**Finding the pressure that gives Sr2TaBiO6 (Pmm2) the right lattice parameter c**

The question is which pressure gives Sr2TaBiO6 (Pmm2) a lattice parameter c of 5.123 Å, within a tolerance of 0.020 Å. Each step is a calculation with PET-OMAD-S+D3(BJ), carried out in UPET. Because runs can only be performed at 0, 2, 4 and 6 GPa, the question comes down to choosing among these settings.

A first calculation at 6 GPa yields 4.978 Å. So far the result is too low. Physics offers a guide here: pressure usually shortens the lattice parameters. Following that hint, the next run uses 4 GPa and yields 5.118 Å. The result sits close enough to the target to count as a hit, and the search finishes after two runs.